Goal for SnTe (Pnma): find the pressure that gives a volume per atom of 30.571 Å³, to within 0.100 Å³. Runs are done in the unnamed plane-wave code at the rVV10 level. Runs can be done only at 0, 1, 2, 3 and 4 GPa.

At 3 GPa the result is 30.976 Å³. Pressure lowers the volume per atom. With the value too high, that points to 4 GPa as the next setting. Result: 30.242 Å³. Neither 3 GPa nor 4 GPa comes within the tolerance, though 30.571 Å³ lies between their results and no setting lies between them. Nearest: 4 GPa, with 30.242 Å³. Drawing a straight line between the results gives about 3.6 GPa.